**Screening crystals that contain niobium by c-axis phonon-limited resistivity at 300 K**

The question here is which of 11 crystals that contain niobium has a c-axis phonon-limited resistivity at 300 K of 4.11 μΩ cm, within 1.00 μΩ cm. We calculate the c-axis phonon-limited resistivity at 300 K one candidate at a time, with PBEsol in the unnamed code.

From earlier calculations, the Fermi velocity of every candidate is already known:

| candidate | mean Fermi velocity (×10⁵ m/s) |
|---|---|
| NbVC2 (R-3m) | 4.87 |
| NbVBC (R3m) | 3.70 |
| NbN (NiAs type) | 4.76 |
| NbCo2Ru (P4/mmm) | 3.35 |
| Nb2Ru (I4/mmm) | 4.09 |
| TaNbMo (I4mm) | 5.28 |
| TiNb2 (CdI2 type) | 2.79 |
| NbWMo (I4mm) | 8.05 |
| NbMo2 (I4/mmm) | 7.59 |
| NbGa3 (I4/mmm) | 3.50 |
| HfNbB2 (R-3m) | 6.46 |

The search draws on a trend seen in earlier results for crystals that contain niobium: a higher Fermi velocity mostly comes with a lower c-axis phonon-limited resistivity at 300 K.

Our first calculation is for NbVBC, with a result of 36.03 μΩ cm. Too high, so we pick a candidate with a higher Fermi velocity. NbMo2 has 7.59 ×10⁵ m/s and gives 5.48 μΩ cm. From the last two results, a linear estimate gives a Fermi velocity of about 7.76 ×10⁵ m/s. NbWMo, at 8.05 ×10⁵ m/s, is the closest remaining candidate, and the calculation gives 4.45 μΩ cm. Since the value is within the tolerance, this is the crystal the search was meant to find.